The task was to determine at which biaxial strain in the (001) plane SiGeO4 (Cmmm) has a density of 5.077 g/cm³ to within 0.020 g/cm³. I answered it with PBEsol runs in the unnamed plane-wave code. My runs are restricted to a fixed set of settings, namely -1.5, 0, +1.5 and +3 %.

At -1.5 %, the first result was 5.403 g/cm³. The value so far is too high. Since stretching a crystal usually lowers its density, I moved to 0 %, which gave 5.290 g/cm³.

From a straight line through the last two runs I expected the target near +2.8 %. The run at +3 %, the nearest setting, gave 5.065 g/cm³. The result lies within the tolerance of the target, so no further runs are needed.